# On the biaxial strain in the (001) plane required for a given volume per atom in In (I4/mmm)

The aim is to find the biaxial strain in the (001) plane at which In (I4/mmm) has a volume per atom of 26.566 Å³, to within 0.010 Å³. Calculations were carried out with r2SCAN in the unnamed plane-wave code. Calculations are available only at 0, +0.5, +1 and +1.5 %.

Starting at +1 %, the calculation returns 26.454 Å³. The result up to this point is too low. Given that stretching a crystal usually gives it more volume, the setting +1.5 % is taken next, and it gives 26.567 Å³. This meets the target: at +1.5 % the value is 26.567 Å³. An interpolation between the runs places the exact target of 26.566 Å³ near +1.496 %.